## Finding the strain along [111] under uniaxial stress that gives Li2O (antifluorite) a chosen minimum direct gap

The question is which strain along [111] under uniaxial stress brings the minimum direct gap of Li2O (antifluorite) to 7.02 eV, within 0.02 eV. Runs with HSE06@PBE in GPAW 26.7.0 are used to find it. Structural relaxation preceded these calculations and was done with PBEsol. The search is restricted to 0, +1.5, +3 and +4.5 %, since runs are possible at these settings alone.

The initial setting is 0 %. It gives 7.10 eV.
The first run was made at an extreme setting. Its result was too high. This left only the settings on one side as candidates. The next choice was +1.5 %, which gave 7.01 eV.
This result lies within the tolerance, so the search ends here.